Which of 11 crystals of space group I-4 reaches a band gap of 1.16 eV within 0.20 eV? We answer this by calculating each candidate in turn with PBEsol in the unnamed plane-wave code.

Earlier calculations give the formation energy of each candidate, as the table lists.

| candidate | formation energy (eV/atom) |
|---|---|
| InCu2BS4 | -0.4466 |
| LaYV2O8 | -3.0553 |
| CuAgHgSiTe4 | -0.0736 |
| Ba2SiGeN4 | -0.8833 |
| NaCuRe2O8 | -1.5046 |
| Al4GaP5 | -0.5434 |
| SrCaAu4O8 | -1.1691 |
| Mg4SiGeO8 | -2.5764 |
| GaAg2BTe4 | -0.0130 |
| ZrHfGe2O8 | -2.6562 |
| ZnCdNi4O8 | -0.9476 |

The search draws on earlier results for crystals of space group I-4, in which the band gap is mostly smaller where the formation energy is higher.

For Ba2SiGeN4, the first candidate, we obtain a band gap of 2.38 eV. The result exceeds the target. We therefore pick GaAg2BTe4, whose formation energy is higher at -0.0130 eV/atom, and obtain 0.75 eV. From a linear estimate, the target lies at a formation energy of about -0.2319 eV/atom. Among the candidates left, CuAgHgSiTe4 is closest with -0.0736 eV/atom, giving 0.00 eV. CuAgHgSiTe4 breaks the rule of thumb, since its result moves away from the target. Other factors besides the formation energy matter, so the search continues. Since the value lies below the target, we choose a lower formation energy and calculate Al4GaP5 (-0.5434 eV/atom), which gives 1.46 eV. A linear estimate from the last two results suggests a formation energy of about -0.4469 eV/atom. Among those left, InCu2BS4 is closest with -0.4466 eV/atom. Its result is 1.20 eV. It is the crystal the search is after, so no further candidate is checked.